**Matching a target formation energy within a set of crystals that contain titanium**

The aim of this numerical experiment is to find, among 11 crystals that contain titanium, one whose formation energy is −2.4699 eV/atom within 0.1000 eV/atom. The formation energy is calculated with vdW-DF-C09 in SIESTA 5.4.2, one candidate at a time. Earlier calculations provide the volume per atom for every candidate, and these values are collected in the table below.

| candidate | structure | volume per atom (Å³) |
|---|---|---|
| TiGe2O6 | C2/c | 12.9 |
| TiO2 | fluorite | 9.2 |
| Ti5AlSiC3 | R3m | 12.6 |
| TiNb7N8 | Pmmm | 10.5 |
| TiSn | NiAs type | 21.9 |
| TiPtSe2S2 | C2/m | 19.9 |
| Ti4NbW2MoSi8 | Amm2 | 14.7 |
| NaTi2BiO6 | P4/mmm | 11.6 |
| TiN | rock salt | 9.4 |
| TiAlAg6 | Pmm2 | 16.4 |
| MgTiSe3 | P4mm | 27.1 |

Among crystals that contain titanium, a larger volume per atom has in earlier results mostly gone together with a higher formation energy. The search uses this to decide which candidate to try.

For TiNb7N8, with which the search opens, the result is −1.5657 eV/atom.

The result is above the target, so we continue with TiO2, a candidate with a smaller volume per atom (9.2 Å³), and obtain −3.1696 eV/atom.

The straight line through the last two results hits the target near 9.8 Å³ in volume per atom. Of the crystals left, TiN is nearest, with 9.4 Å³. It comes out at −2.2728 eV/atom.

The search ends here without a match. Judging from the results so far and the rule that guided the selection, the sought crystal should have a volume per atom between 9.2 Å³ and 9.4 Å³, yet none of the untried candidates falls within that interval. The closest result was that of TiN, with −2.2728 eV/atom.